Exercise: search 12 crystals that contain tin for a minimum direct gap of 0.638 eV. The tolerance is 0.060 eV. We calculate one candidate at a time with LDA in GPAW. The geometries used here come from an earlier relaxation with r2SCAN+rVV10.

We already have the mean atomic mass for each crystal. It is shown in the table.

```
candidate    structure  mean atomic mass (u)
Sn4Se3S             Pm                    93
TaSn2SbO6         Pmm2                    64
CdSn5S6             Pm                    75
Sn8Te3Se4S          Pm                   105
GeSnSe2         Pmn2_1                    87
ZnSnO2            P4mm                    54
SnBiSbTe4         C2/m                   137
Ge2Sn2Te3Se         Pm                   106
SnO             Pmn2_1                    67
Sn2SeS          Pmc2_1                    87
MgSnO2          P4/nmm                    44
MgSnO2            P4mm                    44
```

Among crystals that contain tin, a higher mean atomic mass mostly goes with a smaller minimum direct gap. This is known from earlier results. It helps us choose the next candidate. The first candidate is SnBiSbTe4. Its minimum direct gap comes out as 0.319 eV. That value is too low. A lower mean atomic mass should help, so we try Ge2Sn2Te3Se (106 u). The result is 0.459 eV. A straight line through the last two results puts the target at a mean atomic mass of about 66 u. Of the remaining crystals, SnO comes nearest, with 67 u. It gives 2.028 eV. A linear estimate from the last two results suggests a mean atomic mass of about 102 u. Among those left, Sn8Te3Se4S is nearest, at 105 u. Its result is 0.678 eV. The value matches the target within the tolerance. This crystal is the one sought, found after four runs.